Calculations with VASP at the PBEsol level were used to find the share of P replaced by As for which the lattice parameter a of Al5InP6 (Cm) lies within 0.0100 Å of 6.8595 Å. Only a fixed set of settings could be run, namely 0, 33.3, 50, 83.3 and 100 %.

A first run at 83.3 % resulted in 6.9959 Å. The value was too high. Since one run alone does not indicate the direction, a second run followed at 50 %, giving 6.9068 Å. According to a linear estimate, the target lies at about 32 %. The run at 33.3 %, as close to this as the settings allow, gave 6.8625 Å. This is within the tolerance, so the search ended there after three runs.